Among 10 films with (010) faces, one with an ionisation energy of 5.93 eV to within 0.08 eV is sought. Candidates are calculated one after another, using HSE06@PBE in GPAW. The crystal structures had been relaxed beforehand with r2SCAN. The candidates and their band gap, known from earlier calculations, are as follows.

```
candidate        crystal structure    film  band gap (eV)
AlGa3As2P2(010)                 Cm   3.9 Å          2.533
ZnSnAsP(010)                    Cc  12.2 Å          1.147
AlB3P2N2(010)                   Cm   6.1 Å          1.814
GeSnN2(010)                   Ima2   7.7 Å          1.879
BaSnS2(010)                 P2_1/c  18.7 Å          2.524
Ca2PbO4(010)                  Pbam   9.7 Å          2.920
ZrGeO4(010)                   Cmmm  10.0 Å          2.533
KSb2(010)                     C2/m   6.3 Å          0.152
Al4AsP3(010)                    Cm   5.9 Å          1.095
Al2GaAsP2(010)                Imm2   9.8 Å          1.577
```

Earlier results for films with (010) faces show that those with a larger band gap mostly have a higher ionisation energy. This guides the choice of candidates.

For the first candidate, AlB3P2N2(010), the ionisation energy comes out as 5.32 eV. With the value too low, the next choice is GeSnN2(010), whose band gap of 1.879 eV is larger. The calculation gives 4.92 eV. For GeSnN2(010), the result departs from the target instead of approaching it. This indicates that the band gap does not account for everything. The search continues nonetheless. Since the value falls short of the target, the search moves to a larger band gap and takes BaSnS2(010) (2.524 eV). Its result is 4.30 eV. The result for BaSnS2(010) moved away from the target, contrary to the rule of thumb, so the band gap alone does not determine the outcome. The search continues. Since the value falls short of the target, the search moves to a larger band gap and takes Ca2PbO4(010) (2.920 eV). Its result is 6.19 eV. This is above the target, so a crystal with a smaller band gap is taken next: AlGa3As2P2(010), with a band gap of 2.533 eV. It gives 5.95 eV. This lies within the tolerance, which identifies this crystal as the one sought.